NaIn (Fd-3m): adjusting biaxial strain in the (001) plane to reach a required volume per atom

The task is to find the biaxial strain in the (001) plane at which NaIn (Fd-3m) has a volume per atom of 24.563 Å³, to within 0.040 Å³. Calculations with r2SCAN, run in the unnamed plane-wave code, are used for this. Runs can be carried out at -1.2, 0, +1.2 and +2.4 %, and at no other setting.

The search starts at +1.2 %. The result there is 24.856 Å³.

The current value is too high, and stretching a crystal usually gives it more volume. Accordingly, -1.2 % is chosen next. It gives 24.310 Å³.

A straight line through the last two points puts the target near -0.1 %. We run at 0 %, the nearest available setting, and obtain 24.586 Å³.

Since this value is within the tolerance, no further run is needed. In total, the search took three runs.